We look for the biaxial strain in the (0001) plane at which CaH2O2 (P-3m1) has a minimum direct gap of 6.44 eV. A deviation of up to 0.02 eV is accepted. The calculations use G0W0@PBE in ABINIT. Before these calculations, the structures were relaxed with another method. That method was PBE+D3(BJ). The only settings that can be computed are 0, +1.5, +3 and +4.5 %.

At 0 %, the first run gives 6.82 eV. With the starting setting at the edge of what is available and its result above the target, the search can only proceed in one direction. It moves to +3 %, where the calculation returns 6.57 eV. A straight line through the two latest runs suggests about +4.6 %. The run is made at +4.5 %, the closest available setting. It gives 6.44 eV. The result lies within the tolerance. The search took three runs in total.